### A crystal with a chosen band gap among crystals of three elements

We looked for a crystal among 13 crystals of three elements whose band gap is 1.25 eV, within 0.09 eV, calculating one candidate at a time using LDA in GPAW. The geometries used here come from an earlier relaxation with PBEsol, not with the method that produced the tabulated values.

The table below gives the mean atomic mass of each candidate, which is known beforehand.

```
candidate  structure  mean atomic mass (u)
LiSnPb2      Heusler                 135.0
NaLiGe2         Imm2                  43.8
TiSiO4          Pmmm                  23.3
CaLiPb2        F-43m                 115.4
MnRhGe         P-62m                  76.8
CsAlO2         Fd-3m                  48.0
Ga2HgSe2        C2/m                  99.6
ScInN2          Pmm2                  46.9
Al6PN5            Cm                  21.9
Ru4GeSn3          R3                 104.1
AlGa5N6           Cm                  38.3
GePb5C4         P3m1                 115.7
Cd2SeS         P-4m2                  84.0
```

Within crystals of three elements, the mean atomic mass and the band gap have mostly moved in opposite directions in earlier results: a higher mean atomic mass, a smaller band gap. That helps decide where to look.

First in line is NaLiGe2. Its band gap is 0.00 eV. The value falls short, which points to a crystal with a lower mean atomic mass. Next is Al6PN5 (21.9 u), giving 1.42 eV. A linear estimate from the last two results points to a mean atomic mass near 24.5 u. The closest remaining candidate is TiSiO4, at 23.3 u, which yields 1.20 eV. So this is the crystal we were after, and no further candidates need checking.